Which of 12 crystals of space group I-42m has a mean nearest-neighbour distance of 2.86 Å, within 0.02 Å? We calculate the mean nearest-neighbour distance for one candidate at a time with PET-MAD-S 1.6 in UPET 0.3.1. Below we list the mean atomic mass, which is already available for all candidates.

| candidate | mean atomic mass (u) |
|---|---|
| RbScTi2O6 | 32.2 |
| Ga3InTe4 | 104.3 |
| Na2CdSiS4 | 39.3 |
| Li2CdSiS4 | 35.3 |
| NbV8MoSi6 | 47.8 |
| Si7Ge | 33.7 |
| K2CdSiS4 | 43.4 |
| HfZnAu2S4 | 95.8 |
| AlIn2BN4 | 40.4 |
| Si7Pb | 50.5 |
| Cu2HgPbS4 | 82.9 |
| In2CdSe4 | 94.0 |

Looking at earlier results for crystals of space group I-42m, a higher mean atomic mass usually comes with a larger mean nearest-neighbour distance. The search makes use of this. We begin with In2CdSe4, whose mean nearest-neighbour distance comes out as 2.62 Å. That is too low, so we turn to a crystal with a higher mean atomic mass: Ga3InTe4, whose mean atomic mass is 104.3 u. It gives 2.87 Å. It therefore matches the target of 2.86 Å, and the search is complete.